The question here is what strain along [100] under uniaxial stress brings the density of states near the Fermi level of Fe3NiP4 (Pm) to 0.328 states/eV per atom, to within 0.004 states/eV per atom. Calculations with revTPSS in VASP 6.6.1 answer it. The runs are limited to the following settings: -1.5, 0, +1.5 and +3 %.

First run at 0 %: 0.336 states/eV per atom. The value is above the target, but one run says nothing about the slope. A second run at +3 % gives 0.424 states/eV per atom. That step went the wrong way. Trying −1.5 % on the other side gives 0.326 states/eV per atom. This one is inside the tolerance, and the search ends with three runs. An interpolation between runs puts exactly 0.328 states/eV per atom at about −1.20 %.